At what biaxial strain in the (100) plane does the in-plane stress of Ti2Si3Ge (C2) reach -7.785 GPa, to within 0.700 GPa? This question is addressed here by calculations with PBEsol in VASP 6.6.1. The set of settings at which calculations were possible is limited to -2, -1, +1 and +2 %.

At -1 %, the initial run yields -3.509 GPa. Given that the present result is too high, and given that more stretching needs more tensile stress, the appropriate next setting is -2 %. It gives -7.355 GPa. This lies within the tolerance around the target of -7.785 GPa, and the search ends after two runs.